The question is which of 13 crystals of space group F222 that contain germanium has a density of 6.080 g/cm³, within 0.080 g/cm³. The density is calculated for one candidate at a time with PET-OMat-S in UPET. The following table lists the candidates with their previously known mean atomic mass.

```
candidate   mean atomic mass (u)
TiVGe4                      64.9
ZrTiSi2Ge2                  56.8
VNiSi2Ge2                   51.8
HfTiSi2Ge2                  71.3
TiSiGe                      49.5
TiTaSi2Ge2                  71.7
TiNbGe4                     71.9
VSiGe                       50.6
Ta2Si3Ge                    86.5
VMoSi2Ge2                   58.1
ScVGe4                      64.4
ZrNiSi2Ge2                  58.6
NbMoSi2Ge2                  65.0
```

Among crystals of space group F222 that contain germanium, earlier results indicate that a higher mean atomic mass mostly goes with a higher density. The search uses this as a guide. Beginning with VNiSi2Ge2, the calculation yields a density of 6.251 g/cm³. This is above the target, so a crystal with a lower mean atomic mass is taken next. The choice is TiSiGe, whose mean atomic mass is 49.5 u, and it gives 5.424 g/cm³. A linear estimate through the last two points indicates a mean atomic mass of about 51.3 u for the target. The remaining candidate nearest to this is VSiGe, at 50.6 u, which gives 6.078 g/cm³. This satisfies the tolerance, so the crystal is the one sought. The search required three runs in total.